**Picking a crystal from the crystals of space group R3m by its mean nearest-neighbour distance**

I am searching 10 crystals of space group R3m for a mean nearest-neighbour distance of 2.540 Å, within 0.010 Å, calculating one candidate at a time with PET-OMAD-S+D3(BJ) in UPET 0.3.1. The mean atomic mass is already known for every candidate and is listed below.

| candidate | mean atomic mass (u) |
|---|---|
| AlGa4Sb5 | 91.47 |
| Ga4InSb5 | 100.25 |
| In2AsP | 83.88 |
| CdSe | 95.69 |
| In7Sb2As5 | 101.56 |
| Cd5Te2Se2S | 100.73 |
| In5SbP4 | 81.98 |
| Al4InP5 | 37.76 |
| InGaZnO4 | 44.85 |
| Al4In3As4P3 | 60.36 |

I go by a trend among crystals of space group R3m: a higher mean atomic mass usually comes with a larger mean nearest-neighbour distance. I started with Cd5Te2Se2S and got 2.608 Å. Above target. Next candidate: CdSe, mean atomic mass 95.69 u, which is lower. It gives 2.606 Å. That is too high, so next is a crystal with a lower mean atomic mass: AlGa4Sb5, at 91.47 u. It gives 2.615 Å. With AlGa4Sb5 the result got further from the target, so the mean atomic mass alone does not decide it. To bring the value down I chose In5SbP4, whose mean atomic mass of 81.98 u is lower. Its result is 2.543 Å. That matches 2.540 Å within tolerance, so I have my crystal.